Question: at which strain along [001] under uniaxial stress does Sc4AlInN6 (C2/m) reach a mean nearest-neighbour distance of 2.186 Å, to within 0.001 Å? The answer comes from PET-OMat-S calculations run in UPET. We only have calculations at -2, -1, 0, +1 and +2 %, so those are the settings to choose from.

The search begins at +1 %, with a result of 2.202 Å. The value so far is too high. Since stretching a crystal usually moves its atoms apart, the next setting to try is 0 %, which gives 2.196 Å. The last two points, joined by a straight line, hit the target at about -1.7 %. At -2 %, the nearest setting on offer, the result is 2.173 Å. Going by a straight line through the last two runs, the target should be at about -0.9 %. Running at the nearest setting, -1 %, gives 2.187 Å. It is within the tolerance, so the search is done after four runs.